Determination of the share of S replaced by Cl at which MoS2 (sheet) attains a target film height

To locate the share of S replaced by Cl giving a film height of 3.207 Å (within 0.008 Å) for MoS2 (sheet), a series of PBEsol calculations was run in VASP. The grid of settings comprised 0, 4.17, 7.14 and 12.5 % only.

A first calculation was made at 12.5 % and gave 3.287 Å. A value that was too high came from the first run, which used an extreme setting. The remaining settings all lay on one side, so 7.14 % was taken next, with a result of 3.272 Å. The value had moved towards the target without reaching it, so the search continued in the same direction at 4.17 %, giving 3.212 Å. This was within the tolerance, and the search ended.

The following table summarizes every run carried out for this section, in chronological order.

\begin{tabular}{lr}
\hline
share replaced (\%) & height (Å) \\
\hline
12.5 & 3.287 \\
7.14 & 3.272 \\
4.17 & 3.212 \\
\hline
\end{tabular}